Adjusting strain along [110] under uniaxial stress to reach a target Fermi velocity in VAl3 (I4/mmm)

Calculations at the LDA level in CP2K are used here to find at which strain along [110] under uniaxial stress the Fermi velocity of VAl3 (I4/mmm) equals 2.161 ×10⁵ m/s, within 0.006 ×10⁵ m/s. We can run the calculations at 0, +1.5, +3 and +4.5 %, and at no other settings.

At +4.5 %, the first result is 2.086 ×10⁵ m/s. Too low at the extreme setting means the remaining settings are all on one side. The next run uses +3 % and returns 2.117 ×10⁵ m/s. Using a straight line through the two latest results gives about +0.9 %, and the run at +1.5 %, the nearest setting, gives 2.157 ×10⁵ m/s. With this result inside the tolerance, no further runs are needed.